Determination of the biaxial strain in the (001) plane at which Ga2CdSe4 (I-4) attains a given density

The density of Ga2CdSe4 (I-4) is to be brought to 5.43 g/cm³, with a tolerance of 0.01 g/cm³, by varying the biaxial strain in the (001) plane. All values are obtained from PBEsol calculations in VASP 6.6.1. Calculations can be carried out at the following settings only: -3, -2, -1 and 0 %.

A first run is made at 0 %, and a value of 5.33 g/cm³ is obtained.

It is known that stretching a crystal usually lowers its density. With the current value too low, the setting is therefore moved to -1 %, and 5.38 g/cm³ is obtained.

A straight-line estimate from the last two runs gives approximately -2.0 %. The nearest possible setting, -2 %, is taken, and a value of 5.43 g/cm³ results.

Since this lies within the tolerance, no further run is needed.

In the table that follows, the runs are reproduced in the sequence in which they were carried out.

| strain (%) | density (g/cm³) |
|---|---|
| 0 | 5.33 |
| -1 | 5.38 |
| -2 | 5.43 |